At which share of Te replaced by Se does the density of AgTe3 (Im-3m) reach 7.138 g/cm³, within 0.020 g/cm³? We answer this with r2SCAN calculations in VASP 6.6.1. The settings available for the runs are 0, 33.3, 66.7 and 100 %, and no others.

The first run, at 66.7 %, gives 6.959 g/cm³.
Too low so far. To learn which way to move, we add a run at 33.3 %, which gives 7.088 g/cm³.
The value moved toward the target without reaching it, so we continue to 0 % and get 7.140 g/cm³.
That result is close enough to the target of 7.138 g/cm³, and we stop after three runs.